At which biaxial strain in the (111) plane does the strain normal to the plane of HgSe (zinc blende) reach 2.4 %, within 0.2 %? Calculations with PBEsol in CP2K are used to answer this question. Calculations are available only at the following settings: -2.4, -1.2, +1.2 and +2.4 %.

At +1.2 %, the starting point, the calculation returns -1.1 %. It is well established that a crystal that is stretched in a plane usually gets thinner across it. As the current result was too low, the setting -2.4 % was the sensible next choice, and it returned 2.3 %. This meets the target within the tolerance, and two runs were needed in all.